# Setting the density of TaVO5 (P2/m) by varying the pressure

We search for the pressure at which the density of TaVO5 (P2/m) equals 6.070 g/cm³ within 0.040 g/cm³, using vdW-DF-cx in SIESTA 5.4.2. Runs can only be done at 0, 2.5, 5 and 10 GPa. Nothing in between is available.

We start at 10 GPa and obtain 6.646 g/cm³.

So far the result is too high. It is known that pressure raises the density. This points to 5 GPa as the next setting, and it gives 6.195 g/cm³.

The linear estimate from the last two runs puts the target near 3.6 GPa. We run at 2.5 GPa, the closest setting, and obtain 6.064 g/cm³.

This lies within the tolerance, and the search ends.

Below, the runs discussed above are listed in the sequence in which they were performed.

```
pressure (GPa)	density (g/cm³)
10	6.646
5	6.195
2.5	6.064
```